The search covers 14 crystals of space group P-6m2 that contain carbon and stops at one whose density is 6.91 g/cm³, within 0.30 g/cm³. Calculations use PBE in VASP 6.6.1, one candidate per run. The known mean atomic mass of the candidates is as follows.

| candidate | mean atomic mass (u) |
|---|---|
| VAu2CS | 97.79 |
| InBC | 45.88 |
| HfWC2 | 96.59 |
| W2SiC | 101.94 |
| TiWC2 | 63.93 |
| ZrTi6CrC4 | 39.87 |
| Ta2SeC | 113.22 |
| Li6CO | 8.71 |
| ZrWC2 | 74.77 |
| Hf4AlInC2 | 109.97 |
| NbCrC2 | 42.23 |
| ZrHfCN | 73.93 |
| NbAlMoC | 56.96 |
| HfNbMoC | 94.84 |

Among crystals of space group P-6m2 that contain carbon, a higher mean atomic mass mostly goes with a higher density, according to earlier results. This guides the choice of candidates.

The search starts with TiWC2, which gives 8.80 g/cm³. The result is too high, so the next candidate has a lower mean atomic mass: InBC, with 45.88 u. It gives 6.10 g/cm³. Linear estimate from the last two results: a mean atomic mass of about 51.30 u. Nearest candidate left: NbAlMoC, with 56.96 u, giving 6.72 g/cm³. With this value inside the tolerance, the crystal is the one sought, and the workflow finishes after three runs.